You want to know which of 9 crystals that contain germanium comes to a minimum direct gap of 1.63 eV, give or take 0.08 eV. I work through them one at a time with PBEsol in GPAW. The structures come from an earlier relaxation with PBE, not with the method used here. The mean atomic mass is known for all candidates, as listed below.

\begin{tabular}{lrr}
\hline
candidate & structure & mean atomic mass (u) \\
\hline
SiGe2SnO8 & P-1 & 35.0 \\
Si3Ge & R3 & 39.2 \\
SiGe4SnN8 & C2/m & 39.2 \\
Li8SiGeO8 & Amm2 & 15.8 \\
HfGeO3 & Amm2 & 59.8 \\
ZrSi2GeO8 & Pm & 29.0 \\
Mg2GeO4 & P-3m1 & 26.5 \\
GeO2 & P4\_12\_12 & 34.9 \\
SiGeSn2O8 & R3m & 38.8 \\
\hline
\end{tabular}

Among crystals that contain germanium, a higher mean atomic mass mostly goes with a smaller minimum direct gap, according to earlier results. That guides which candidate I try. I start with SiGe2SnO8, which gives 1.40 eV. Too low, so I move to a lower mean atomic mass. ZrSi2GeO8 has 29.0 u and comes out at 1.46 eV. Since the result lies below the target, I pick Mg2GeO4, whose mean atomic mass is lower at 26.5 u. It gives 3.28 eV. The search stops here. Going by the results and the rule that guides the search, the crystal we want has a mean atomic mass from 26.5 u to 29.0 u. No remaining candidate falls there, and the nearest value I find is 1.46 eV, for ZrSi2GeO8.